Finding a target electron affinity within films with (11-20) faces

One candidate at a time, revPBE+D3(BJ) calculations in CP2K give the electron affinity of 14 films with (11-20) faces until one reaches 2.2 eV, within 0.1 eV. All crystals were relaxed with PBEsol first. For each candidate, earlier calculations have already given the band gap:

| candidate | crystal structure | film | band gap (eV) |
|---|---|---|---|
| GaAlAs2(11-20) | R3m | 6.0 Å | 0.281 |
| MgO(11-20) | wurtzite | 9.9 Å | 3.108 |
| LaLuCO(11-20) | R3m | 3.6 Å | 0.416 |
| CdTe(11-20) | wurtzite | 6.9 Å | 2.148 |
| AlCuTe2(11-20) | P3m1 | 6.4 Å | 0.234 |
| AlGa2In2P5(11-20) | R3m | 6.0 Å | 0.591 |
| GaIn3AsN3(11-20) | P3m1 | 3.6 Å | 1.467 |
| MgZnCd2S4(11-20) | P3m1 | 8.0 Å | 2.396 |
| Li2SnN2(11-20) | P-3m1 | 4.9 Å | 0.492 |
| InGaZnO4(11-20) | R3m | 8.3 Å | 1.518 |
| NaBiS2(11-20) | R-3m | 12.0 Å | 1.661 |
| AlGaSbP(11-20) | R3m | 8.2 Å | 0.981 |
| Al5SbAs4(11-20) | R3m | 8.2 Å | 0.965 |
| ZnSiN2(11-20) | P3m1 | 6.1 Å | 1.382 |

In earlier results on films with (11-20) faces, band gaps and electron affinities mostly move in opposite directions: a larger band gap, a smaller electron affinity. That guides the choice.

First up: AlCuTe2(11-20). Result: 4.8 eV. The last result is above the target, so the search moves to a larger band gap. MgZnCd2S4(11-20), with 2.396 eV, gives 3.7 eV. Too high. A crystal with a larger band gap comes next: MgO(11-20), at 3.108 eV. It gives 2.2 eV. This is the crystal that was looked for.